This section determines the strain along [111] under uniaxial stress for which the volume per atom of TaC (rock salt) is 11.219 Å³ within 0.010 Å³. All runs use r2SCAN in VASP. Runs are available at -1.5, 0, +1.5 and +3 % and at no intermediate or further settings.

At 0 %, the first calculation gives 11.150 Å³.

It is known that stretching a crystal usually gives it more volume. With the current value too low, this points to +1.5 % as the next setting. The run gave 11.225 Å³.

This meets the target within the tolerance. The search stops here, with two runs made in total.